Which strain along [001] under uniaxial stress brings the uniaxial stress of MnFe2Ni3 (Pmma) to its target value

Our aim was to locate the strain along [001] under uniaxial stress at which MnFe2Ni3 (Pmma) has a uniaxial stress of −1.239 GPa, allowing a deviation of 0.100 GPa, and we did this through a series of PET-OMat-S calculations in UPET 0.3.1. Our runs are restricted to -1.5, -0.75, +0.75 and +1.5 %, which means any answer must come from among these points.

Our starting point was +0.75 %, where the calculation gave 0.826 GPa. Since more stretching needs more tensile stress, and the value found so far was too high, the search shifted to −1.5 %, where the result was −1.242 GPa. That is close enough to the target of −1.239 GPa, and no further runs were needed. The runs suggest, by interpolation, that the precise value of −1.239 GPa would be obtained at around −1.497 %.